# A search of crystals that contain oxygen for a specified minimum direct gap

Which of 12 crystals that contain oxygen has a minimum direct gap of 3.65 eV, within 0.10 eV? We calculated the minimum direct gap with PBE in CP2K, one candidate at a time.

For each candidate, the formation energy is already available from earlier calculations and is given in the table below.

| candidate | formation energy (eV/atom) |
|---|---|
| AlInO3 (R3) | −2.1389 |
| LaScAl2O6 (Imm2) | −3.1690 |
| Lu2MgO4 (I4/mmm) | −2.9203 |
| ZrTiPb2O6 (Fm-3m) | −2.3639 |
| MgP2O6 (P4_2/mnm) | −1.7807 |
| Na3Ta2NbO9 (P-3m1) | −2.6377 |
| AlInCu2O4 (C2/m) | −1.5005 |
| LaAlO3 (C2/m) | −2.8552 |
| LaLuO3 (Pnma) | −3.4484 |
| YTaO4 (I4_1md) | −3.2177 |
| ZrHf3O8 (P1) | −3.5722 |
| YTaO4 (Pmn2_1) | −3.1744 |

Earlier results establish a tendency within crystals that contain oxygen: those with a higher formation energy mostly have a smaller minimum direct gap. The candidates were chosen with this in mind.

The search started with Na3Ta2NbO9, whose minimum direct gap comes out as 2.19 eV.

Since the result is too low, LaLuO3, whose formation energy is lower at −3.4484 eV/atom, was calculated next, giving 4.65 eV.

Fitting a straight line to the last two points, the target corresponds to a formation energy near −3.1188 eV/atom. LaScAl2O6, at −3.1690 eV/atom, is the nearest candidate left and yields 3.70 eV.

As this value matches the target within the tolerance, the search ends with this crystal, after three runs in total.